Among 13 crystals that contain hydrogen, we look for one with an elastic constant C33 of 89.80 GPa, within 5.00 GPa. We calculate candidates one by one with PET-OMAD-S in UPET. The next table collects the volume per atom for each candidate, as found in earlier calculations.

| candidate | structure | volume per atom (Å³) |
|---|---|---|
| Li3AgH8N4 | I-4 | 8.38 |
| Mg5Ge3H | I4/mcm | 17.37 |
| KNaPdH4 | I-4m2 | 15.70 |
| SrAl2H2 | P-3m1 | 15.96 |
| Ni2HN | P-4m2 | 7.98 |
| CaGeBH | P3m1 | 12.87 |
| Li3TlH8N4 | I-4 | 10.38 |
| MgH2 | rutile | 10.03 |
| Ca2HgH6 | I4/mmm | 10.82 |
| ZrZnH6 | R-3m | 6.64 |
| NaHF2 | R-3m | 12.11 |
| RbKH2 | P4/mmm | 24.17 |
| BaGaGeH | P3m1 | 20.59 |

For crystals that contain hydrogen, earlier results link a larger volume per atom to a lower elastic constant C33 in most cases. We let this steer the search.

The first candidate is MgH2. It gives 124.44 GPa. Too high. A larger volume per atom should help, so we try NaHF2 (12.11 Å³) and get 92.38 GPa. That value matches the target, 89.80 GPa, and the search ends after two runs.